I am looking for the biaxial strain in the (0001) plane at which the bulk modulus of NaRhO2 (R-3m) comes to 121.87 GPa (within 1.00 GPa), using PBEsol in Quantum ESPRESSO. I have set up calculations at 0, +1, +2 and +3 % only. Settings between these values are not possible.

At 0 % I get 129.33 GPa.

Since the first value, taken at one end of the available settings, was too high, the remaining candidates all lie on a single side. Next comes +1 %, and it gives 122.52 GPa. This result lies within the tolerance, and I ended the search at this point.